# Tuning the mean nearest-neighbour distance of Ti2FeS4 (spinel) through the pressure

The task is to determine the pressure that brings the mean nearest-neighbour distance of Ti2FeS4 (spinel) to 2.271 Å ± 0.003 Å, by calculations with optB88-vdW in SIESTA 5.4.2. The accessible settings are limited to 0, 2, 4 and 6 GPa.

The first run, at 2 GPa, gives 2.296 Å. So far the result is too high. It is known that pressure usually brings the atoms closer together. The search therefore moves to 4 GPa, which gives 2.277 Å. The last step went the right way but not far enough. The next run, at 6 GPa, gives 2.263 Å. The target of 2.271 Å falls between the results of the neighbouring settings 4 GPa and 6 GPa. Both results lie outside the tolerance, so no setting is found. Of the two, 4 GPa comes closest, with 2.277 Å. Interpolating linearly gives about 4.9 GPa.